Tuning the mean nearest-neighbour distance of CdI2 (single layer) by biaxial strain in its plane

Target: a mean nearest-neighbour distance of 3.0115 Å for CdI2 (single layer), within 0.0010 Å. Calculations with WC in SIESTA search over biaxial strain in its plane. Available settings for runs: 0, +0.75, +1.5 and +2.25 %, and none in between.

The first run, at 0 %, gives 2.9897 Å. It is known that stretching a crystal usually moves its atoms apart. With the current value too low, the next setting is +1.5 %, giving 3.0042 Å.

A straight line through the last two runs reaches the target at about +2.26 %. The nearest available setting, +2.25 %, gives 3.0117 Å. This is within tolerance of the target, 3.0115 Å, and the search ends after three runs.